# Crystals of space group P3m1: a search by maximum zone-centre phonon frequency without LO shift

Using MACE-MPA-0 in MACE, I calculate the maximum zone-centre phonon frequency without LO shift of 9 crystals of space group P3m1 one by one until one comes to 739 cm⁻¹, within 20 cm⁻¹. The mean atomic mass of each candidate is already known and listed below.

```
candidate	mean atomic mass (u)
AlB3Sb2N2	41.37
NbSi4Ge2C3	38.65
Zn7HgS8	57.17
NbGaGeC	61.82
Co2NiRu	69.41
Hg5PbTe5Se	160.59
Si4GeC5	24.50
Ru2Mo2CN3	56.01
MgHgTeSe	107.87
```

For crystals of space group P3m1, a higher mean atomic mass has mostly gone with a lower maximum zone-centre phonon frequency without LO shift in earlier results, and this guides my choice.

I begin the search with Zn7HgS8 and obtain 307 cm⁻¹. This is too low, so I take a crystal with a lower mean atomic mass next: Si4GeC5, whose mean atomic mass is 24.50 u. It gives 845 cm⁻¹. The last two results, joined by a straight line, point to a mean atomic mass of about 30.94 u. I pick NbSi4Ge2C3, the nearest remaining candidate with 38.65 u, which gives 740 cm⁻¹. This is the crystal I was after, which ends the search.